# Searching crystals of space group R3m that contain nitrogen for a target formation energy

Which of 13 crystals of space group R3m that contain nitrogen has a formation energy of −0.70 eV/atom, within 0.07 eV/atom? To find out, we calculate the formation energy with LDA in VASP for one candidate after another.

Earlier calculations provide the volume per atom for all candidates. They are collected here.

| candidate | volume per atom (Å³) |
|---|---|
| AlBPN | 11.3 |
| TaWN | 12.3 |
| AlGa2In2N5 | 10.2 |
| BN | 8.6 |
| TaWCN | 10.5 |
| In4Sb2AsN | 27.0 |
| ZrTi4Nb3N8 | 9.9 |
| B4Sb2AsN | 13.8 |
| AlGa4N5 | 10.9 |
| Al4Sb2AsN | 22.0 |
| InBN2 | 10.2 |
| Ga4Sb2AsN | 22.0 |
| Hf2Nb2C3N | 11.2 |

Earlier results for crystals of space group R3m that contain nitrogen show that those with a larger volume per atom mostly have a higher formation energy. This guides the choice of the next candidate.

The first candidate is BN, whose formation energy comes out at −1.54 eV/atom. Too low. Moving to a larger volume per atom, the search takes B4Sb2AsN, at 13.8 Å³, which returns 0.49 eV/atom. A straight line through the two latest results meets the target at a volume per atom of about 10.8 Å³, so the next candidate is AlGa4N5, at 10.9 Å³. It yields −0.99 eV/atom. Drawing a straight line through the last two results, we expect the target near a volume per atom of 11.5 Å³. AlBPN, with 11.3 Å³, is the nearest remaining candidate and gives −0.94 eV/atom. Since the value falls short of the target, TaWN was taken next because of its larger volume per atom of 12.3 Å³. The result is −0.69 eV/atom. That matches the target of −0.70 eV/atom, so this crystal is the one sought.